Among 17 crystals of space group C2/m, which one comes to a minimum direct gap of 4.39 eV, within 0.10 eV? To find out, PBEsol calculations are run in the unnamed code, one crystal at a time. From previous calculations, the formation energies of the candidates are:

| candidate | formation energy (eV/atom) |
|---|---|
| Nb4Cu2O11 | -2.2280 |
| ThTi2O6 | -3.4060 |
| YAl4N5 | -1.2917 |
| Nb4Ag2O11 | -2.1935 |
| Y2Si2O7 | -3.3061 |
| Mg4ZnO5 | -2.4903 |
| SiGe3O8 | -1.9919 |
| ScInCu2O4 | -1.7615 |
| LaGa2Ag3O6 | -1.5155 |
| TaAlO4 | -2.9956 |
| Ba2TaBiO6 | -2.6194 |
| Na2Cu2WO6 | -1.4693 |
| Li3Ag5O4 | -0.6993 |
| Ca5SeS4 | -2.1857 |
| ScGa2Cu3O6 | -1.6951 |
| Al2Ga2SiO8 | -2.5283 |
| NaBiO3 | -1.1742 |

In previous results for crystals of space group C2/m, the minimum direct gap is mostly smaller when the formation energy is higher. That trend guides which candidate to try. The search begins with Y2Si2O7, whose minimum direct gap is 4.84 eV. Since the value lies above the target, we take TaAlO4, whose formation energy is higher at -2.9956 eV/atom. Its result is 4.46 eV. So this crystal meets the target 4.39 eV, and no further candidates need to be checked.